**Which of the crystals of space group I-4m2 has the wanted minimum direct gap**

I searched 13 crystals of space group I-4m2 for a minimum direct gap of 0.61 eV, allowing 0.10 eV either way, calculating one candidate at a time with SCAN in GPAW. The structures used here had already been relaxed with PBEsol. The mean atomic mass of each candidate was already known. I list it below.

```
candidate    mean atomic mass (u)
Ga2InP3                      57.9
Mg2CdS3                      42.9
Zn2CdS3                      56.6
AlIn2P3                      58.3
Be2CdS3                      37.8
Al3As2P                      43.6
Al3AsP2                      36.3
Sc2GeTe2Se2                  82.2
Al3SbAs2                     58.8
ZrHfSi2O8                    37.8
Al2InAs3                     65.6
MgZn2Te3                     89.6
ZrHfGe2O8                    45.2
```

Among crystals of space group I-4m2, the earlier calculations mostly pair a higher mean atomic mass with a smaller minimum direct gap. I applied this rule only to crystals of space group I-4m2 when choosing the next candidate.

For the first candidate, Zn2CdS3, I obtained 2.11 eV.

The result was above the target, so the next run was Sc2GeTe2Se2, with its higher mean atomic mass of 82.2 u. It gave 0.54 eV.

Since this result is within the tolerance, I stopped here. This is the crystal the search was for.